### ZrHfTi2O8 (C222): strain along [010] under uniaxial stress required for a target minimum direct gap

Search over the strain along [010] under uniaxial stress for ZrHfTi2O8 (C222), target minimum direct gap 2.793 eV, tolerance 0.008 eV. Method LAK, program VASP. The structures used here were first relaxed with PBEsol. Runs can be set up at -2, -1, 0, +1 and +2 %. Intermediate settings are not possible.

At 0 % the first run gives 2.832 eV.

Result too high, direction unknown from one point. Run at -2 % gives 2.752 eV.

From a linear estimate through the last two points, the target lies at about -1.0 %. The nearest setting available is -1 %, which gives 2.791 eV.

That meets the target 2.793 eV within tolerance. Search stopped after three runs.

Each of the runs above appears in the following table, earliest first.

| strain (%) | minimum direct gap (eV) |
|---|---|
| 0 | 2.832 |
| -2 | 2.752 |
| -1 | 2.791 |